The aim is to find which of 10 crystals of space group P-6m2 that contain iodine has a lattice parameter a of 4.74 Å, to within 0.03 Å. The lattice parameter a is calculated for one candidate at a time with rVV10 in the unnamed code. For each candidate, the mean atomic mass is available in advance, as follows.

| candidate | mean atomic mass (u) |
|---|---|
| LuPbAsI2 | 142.2 |
| ScPbPI2 | 107.4 |
| ScPbAsI2 | 116.2 |
| YPbSbI2 | 134.3 |
| YPbI2N | 112.8 |
| Ga2IN | 70.1 |
| PbBiAsI2 | 149.0 |
| InPbAsI2 | 130.1 |
| YPbAsI2 | 125.0 |
| YPbPI2 | 116.2 |

Among crystals of space group P-6m2 that contain iodine, a higher mean atomic mass has mostly gone with a larger lattice parameter a in earlier results. This trend is used to choose which candidate to try. Starting with YPbAsI2 gives a lattice parameter a of 4.65 Å. This is too low, so a crystal with a higher mean atomic mass comes next: InPbAsI2, whose mean atomic mass is 130.1 u. It gives 4.45 Å. The rule of thumb fails for InPbAsI2, whose result lies further from the target, so the mean atomic mass cannot be all that matters. The search continues from here. Since the result is below the target, LuPbAsI2 is chosen next for its higher mean atomic mass of 142.2 u. Its result is 4.58 Å. With the value below the target, a candidate with a higher mean atomic mass is needed, and PbBiAsI2 (149.0 u) gives 4.73 Å. This meets the target of 4.74 Å to within tolerance, and the search among the crystals ends.